Target: a volume per atom of 21.720 Å³ ± 0.040 Å³ for Se (Pmma). The setting varied is biaxial strain in the (100) plane, and each run is an LDA calculation in Quantum ESPRESSO. The available settings are limited to -1.2, 0, +1.2 and +2.4 %.

Run 1 is at +2.4 % and gives 21.805 Å³. It is known that stretching a crystal usually gives it more volume. As the value at this point was too high, 0 % was chosen next and returned 21.399 Å³. The runs at 0 % and +2.4 % enclose the target, so the next setting is +1.2 %, between them. The result is 21.623 Å³. The search ends without a match. The target of 21.720 Å³ lies between the results for +1.2 % and +2.4 %, which are neighbours among the available settings, yet both are outside the tolerance. +2.4 % comes closest with 21.805 Å³. Interpolating linearly gives roughly +1.8 %.